Target: a maximum atomic spin moment of 1.951 μB, within 0.100 μB, among 12 crystals that contain copper. Each candidate is calculated in turn with r2SCAN in GPAW. All geometries come from an earlier relaxation with PBEsol.

The table below lists the density of states near the Fermi level of each candidate, taken from earlier calculations.

| candidate | structure | DOS within 0.2 eV of the Fermi level (states/eV per atom) |
|---|---|---|
| CrFeCoCu | F-43m | 1.1 |
| AlCoCuRu | F-43m | 0.9 |
| Mn3Cu5Ag2 | P4/mmm | 0.4 |
| BaYFeCuO5 | P4mm | 0.1 |
| Co5Cu3 | R-3m | 0.7 |
| MnCuAs | Pmm2 | 0.4 |
| Ti2CoCu | P4mm | 0.8 |
| CuMoF6 | R-3 | 0.7 |
| CoNi2Cu | P2/m | 0.9 |
| MnCu2SnSe4 | I-42m | 0.1 |
| NiCu | P4/nmm | 0.8 |
| MnCu2SnS4 | I-42m | 0.1 |

As earlier results for crystals that contain copper show, a higher density of states near the Fermi level usually means a smaller maximum atomic spin moment. Candidates are chosen with this in mind. Starting with Ti2CoCu gives a maximum atomic spin moment of 1.304 μB. Next, Co5Cu3, picked for its lower density of states near the Fermi level of 0.7 states/eV per atom because the last value was too low. It returns 1.932 μB. This is the crystal the search was looking for, so it ends here.